## A search among crystals that contain hafnium for a given mean nearest-neighbour distance

Among 11 crystals that contain hafnium, a crystal is sought whose mean nearest-neighbour distance lies within 0.0200 Å of 1.9986 Å. The mean nearest-neighbour distance is obtained candidate by candidate from PET-OMat-S calculations in UPET 0.3.1.

The search can draw on the mean atomic mass, which is known for each candidate and listed below.

```
candidate            structure  mean atomic mass (u)
Hf3TiSi8                  C222                    67
Hf4VN3                P6_3/mmc                   101
HfAlW                    P-6m2                   130
Hf2AlN                P6_3/mmc                    99
HfWMo2N2                  P4mm                    97
ZrHf3Si4                    Pm                    92
HfTi2NbO8                 Pmmm                    41
CaHfO3        cubic perovskite                    53
HfMoC                     P3m1                    95
Hf3Nb3Al6C10             P-3m1                    50
ZrHf2TiO8                P-42m                    52
```

The choice among the candidates draws on earlier results for crystals that contain hafnium, in which those with a higher mean atomic mass mostly also have a larger mean nearest-neighbour distance.

1. The search started from Hf2AlN, for which the calculated mean nearest-neighbour distance is 2.4215 Å.
2. The last result is too high, so a crystal with a lower mean atomic mass was taken next: ZrHf2TiO8, with a mean atomic mass of 52 u. It gave 2.0036 Å.

This crystal meets the requirement, and the search is accordingly closed.